For Zn3HgSe4 (Cm), the share of Se replaced by Te is sought at which the formation energy equals -0.63 eV/atom to within 0.01 eV/atom. The runs are done with PET-MAD-S 1.6 in UPET 0.3.1. Runs are available only at 0, 25, 50, 75 and 100 %.

A first calculation at 75 % yields -0.52 eV/atom. With the result too high and only one run so far, a second is made at 100 %: -0.48 eV/atom. A straight line through the last two runs reaches the target at about 6 %. The nearest available setting, 0 %, gives -0.69 eV/atom. A linear estimate points to roughly 29 %, so the next run is at the nearest setting, 25 %. It gives -0.63 eV/atom. The value is close enough to the target, so no further run is needed. The search took four runs.